Let's find which thickness of a hydrogen-capped film with (111) faces brings the electron affinity of C (diamond) to 0.818 eV, within 0.010 eV. The calculations use PBEsol in VASP. We can only run the calculation at a fixed set of settings, namely 4.1, 6.2, 8.2 and 10.3 Å.

Starting at 6.2 Å, the result is 0.893 eV.

That's over the target, and a single run doesn't show the direction. So we try 10.3 Å, and that gives 0.769 eV.

The runs at 6.2 Å and 10.3 Å lie on either side of the target. A setting in between, 8.2 Å, gives 0.815 eV.

That meets the target of 0.818 eV within the tolerance. The search took three runs in total.